At what biaxial strain in the (010) plane is the band gap of SiGeSn2O8 (Cmmm) equal to 1.59 eV, within 0.02 eV? PBEsol calculations in GPAW give the answer. Calculations can be done at -1.5, -1, -0.5 and 0 % and at no other setting.

A run at 0 % yields 1.45 eV.

Starting at the extreme setting left a value that is too low. Every remaining setting lies on one side. The next run uses -1 % and gives 1.71 eV.

A straight line through the two latest runs points to about -0.54 %. The run at -0.5 %, closest to it, gives 1.58 eV.

That result is close enough to 1.59 eV. The search stops after three runs.